Searching among crystals with the rock-salt structure for a given maximum zone-centre phonon frequency without LO shift

The problem is to find which of 9 crystals with the rock-salt structure has a maximum zone-centre phonon frequency without LO shift of 512.26 cm⁻¹, within 20.00 cm⁻¹. The maximum zone-centre phonon frequency without LO shift is calculated with optB88-vdW in VASP, for one candidate at a time. The volume per atom of each candidate is known from earlier calculations and is listed in the following table.

```json
[
  {"candidate": "HfN", "volume per atom (Å³)": 11.64},
  {"candidate": "LaBi", "volume per atom (Å³)": 36.59},
  {"candidate": "PbSe", "volume per atom (Å³)": 29.80},
  {"candidate": "LaSb", "volume per atom (Å³)": 34.98},
  {"candidate": "NbC", "volume per atom (Å³)": 11.49},
  {"candidate": "NaCl", "volume per atom (Å³)": 21.83},
  {"candidate": "ZrN", "volume per atom (Å³)": 12.13},
  {"candidate": "TiC", "volume per atom (Å³)": 10.18},
  {"candidate": "InC", "volume per atom (Å³)": 14.13}
]
```

For crystals with the rock-salt structure, earlier results indicate that the maximum zone-centre phonon frequency without LO shift is mostly lower where the volume per atom is larger. The choice of candidate is guided accordingly.

For NaCl, the first candidate, the maximum zone-centre phonon frequency without LO shift is found to be 176.54 cm⁻¹. The value lies below the target, which points to a crystal with a smaller volume per atom. For TiC, with 10.18 Å³, the result is 507.65 cm⁻¹. The result matches the target of 512.26 cm⁻¹ within the tolerance, so this is the crystal we were looking for.